The task is to find the biaxial strain in the (001) plane that brings the density of TiSi2 (Fddd) to 3.919 g/cm³ within 0.010 g/cm³. To this end, calculations were performed with PBEsol in VASP. Runs are possible at 0, +1.2, +2.4 and +3.6 % and at no other settings.

The initial run was made at 0 % and produced 4.174 g/cm³. The value obtained so far is too high. Since stretching a crystal usually lowers its density, the next run was made at +1.2 %, which gives 4.087 g/cm³. A linear estimate from the last two results places the target at about +3.5 %. The run was made at +3.6 %, the closest setting available, and yielded 3.923 g/cm³. The result is within the tolerance, so no further runs are required.